The aim is the strain along [0001] under uniaxial stress at which MoSi7C8 (R3m) has a volume per atom of 10.604 Å³, to within 0.006 Å³. Calculations use r2SCAN in the unnamed plane-wave code. Runs are restricted to -0.5, 0, +0.5 and +1 %, and the search is confined to these settings.

A first run at 0 % yields 10.649 Å³.

It is known that stretching a crystal usually gives it more volume. Because the current value is too high, the next run used -0.5 % and obtained 10.608 Å³. This meets the target. The answer is -0.5 %, with 10.608 Å³, found in two runs.